Here we're looking for the strain along [010] under uniaxial stress that gives NaLiGa2Se4 (C222_1) a volume per atom of 25.499 Å³, within 0.009 Å³. The calculations are done with PET-OMAD-S in UPET 0.3.1. Keep in mind that the choices are 0, +0.5, +1 and +1.5 %. We can't do a run at any other setting.

First try: 0 %, which gives 25.442 Å³. So far the result is too low. The physics helps here: stretching a crystal usually gives it more volume. Following that, we pick +0.5 %, which comes out at 25.499 Å³. So we're within the tolerance, and that ends the search.